Matching a required elastic constant C11 of KCl (rock salt) through the pressure

Using PBEsol in VASP, we searched for the pressure at which the elastic constant C11 of KCl (rock salt) came to 77.7 GPa, within 4.0 GPa. For this question, the available settings were 0, 2, 4 and 8 GPa, and each run used one of these values.

I started at 0 GPa, which gave 43.6 GPa. The value from the first run was too low, and that run had been made at one end of the range of settings. This left only settings on one side, and of these 2 GPa was run next, giving 67.7 GPa. Since the last step moved toward the target without reaching it, the next run was made further on, at 4 GPa, and gave 89.8 GPa. The search ended without a suitable setting. The target of 77.7 GPa lay between the results for 2 GPa and 4 GPa, which are neighbouring settings, but neither result was within the tolerance. The closer one was 2 GPa, with 67.7 GPa, and a straight line between the two results reached the target at about 2.9 GPa.

The table below gives every run that was made, in the order in which it was done.

```
pressure (GPa)  C11 (GPa)
0                    43.6
2                    67.7
4                    89.8
```